Aim: to find which of 12 crystals that contain mercury has a maximum zone-centre phonon frequency without LO shift of 179.58 cm⁻¹, within 6.00 cm⁻¹. The maximum zone-centre phonon frequency without LO shift is calculated with PET-MAD-S 1.6 in UPET, one candidate at a time. Already available for all candidates is the mean atomic mass, tabulated below.

| candidate | mean atomic mass (u) |
|---|---|
| ZnHg3Te4 (Cmmm) | 147.19 |
| MgCuHg (Imma) | 96.15 |
| Zn2HgTe2Se (Imm2) | 110.92 |
| Hg4Pb2Te3S3 (P3m1) | 141.31 |
| ZnHg3Se4 (Amm2) | 122.88 |
| Hg4TeSe2S (P3m1) | 140.00 |
| Hg2AsI (R-3m) | 150.75 |
| HgPbSe2 (P3m1) | 141.43 |
| Na4Hg2SbAs (Amm2) | 86.23 |
| Hg2PCl (P3m1) | 116.90 |
| MgZn6HgS8 (P3m1) | 54.60 |
| HgPbSe2 (R-3m) | 141.43 |

Within crystals that contain mercury, the mean atomic mass and the maximum zone-centre phonon frequency without LO shift have so far tended to move in opposite directions, those with a higher mean atomic mass mostly having a lower maximum zone-centre phonon frequency without LO shift. This informs the selection.

1. The first candidate is Hg2AsI, and its maximum zone-centre phonon frequency without LO shift comes out at 114.22 cm⁻¹.
2. Below target. Next: ZnHg3Se4, lower mean atomic mass (122.88 u). Result: 187.87 cm⁻¹.
3. Since the value lies above the target, Hg4TeSe2S is chosen for its higher mean atomic mass of 140.00 u. Its result is 237.78 cm⁻¹.
4. Deviation from the rule for Hg4TeSe2S: result further from target. The mean atomic mass is not all that counts. Search continued. Since the value lies above the target, ZnHg3Te4 is chosen for its higher mean atomic mass of 147.19 u. Its result is 183.64 cm⁻¹.

This crystal meets the target of 179.58 cm⁻¹, which concludes the search after four runs.